This section records a search for the share of Nb replaced by V at which the longitudinal speed of sound of Nb6CoRh (Pm-3) equals 6.929 km/s to within 0.060 km/s. All runs used PBEsol in the unnamed code. I can only run the calculation at the following settings: 0, 16.7, 83.3 and 100 %.

At 100 %, the first run gives 7.097 km/s. The first run was at an extreme setting and gave a value that was too high. Only settings on one side of it remain, so I continued with 16.7 %, which gives 6.116 km/s. A straight line through the last two runs reaches the target at about 86 %. The nearest setting available is 83.3 %, which gives 6.796 km/s. I stopped without a setting that matches. The target, 6.929 km/s, falls between the results at 83.3 % and 100 %, which are adjacent, and neither is close enough. The nearest result belongs to 83.3 % and is 6.796 km/s. Joining the two results by a straight line, I estimate that 6.929 km/s would be reached at about 91 %.

The following table repeats each run described above, in the sequence in which it was made.

| share replaced (%) | longitudinal speed of sound (km/s) |
|---|---|
| 100 | 7.097 |
| 16.7 | 6.116 |
| 83.3 | 6.796 |